Screening sheets that contain selenium for a target effective hole mass

Which of 12 sheets that contain selenium has an effective hole mass of 0.61 mₑ, within 0.04 mₑ? We calculate the effective hole mass for one candidate at a time with rVV10 in the unnamed plane-wave code.

Earlier calculations give the band gap of each candidate, as listed below.

```json
[
  {"candidate": "Bi3SbTe5Se", "form": "2 layers", "band gap (eV)": 0.422},
  {"candidate": "Sn4Se7S", "form": "2 layers", "band gap (eV)": 0.578},
  {"candidate": "ScSbTe2Se", "form": "single layer", "band gap (eV)": 0.896},
  {"candidate": "Ag2WSe4", "form": "2 layers", "band gap (eV)": 1.009},
  {"candidate": "AsSe2", "form": "single layer", "band gap (eV)": 1.437},
  {"candidate": "MoSe2", "form": "2 layers", "band gap (eV)": 1.107},
  {"candidate": "Th2SeS5", "form": "2 layers", "band gap (eV)": 1.386},
  {"candidate": "In2SeS", "form": "single layer", "band gap (eV)": 1.411},
  {"candidate": "Mo2SeS3", "form": "2 layers", "band gap (eV)": 0.850},
  {"candidate": "GeSe", "form": "3 layers", "band gap (eV)": 1.002},
  {"candidate": "ZrHf2Se4S2", "form": "2 layers", "band gap (eV)": 0.671},
  {"candidate": "GeSnSeS", "form": "4 layers", "band gap (eV)": 0.695}
]
```

Earlier results for sheets that contain selenium show that those with a larger band gap mostly have a larger effective hole mass. This guides the choice of the next candidate.

First, we calculate Bi3SbTe5Se and obtain 0.22 mₑ.

To bring the result up toward the target, we choose a larger band gap: Sn4Se7S with 0.578 eV, giving 0.34 mₑ.

The last two results suggest, by a linear estimate, a band gap of about 0.929 eV, so the next candidate is ScSbTe2Se (0.896 eV). Its result is 0.20 mₑ.

Contrary to the rule of thumb, ScSbTe2Se lands further from the target, which shows that the band gap is not the only factor. We continue. To bring the result up toward the target, we choose a larger band gap: Ag2WSe4 with 1.009 eV, giving 0.62 mₑ.

That identifies the crystal in question, which ends the search after four runs.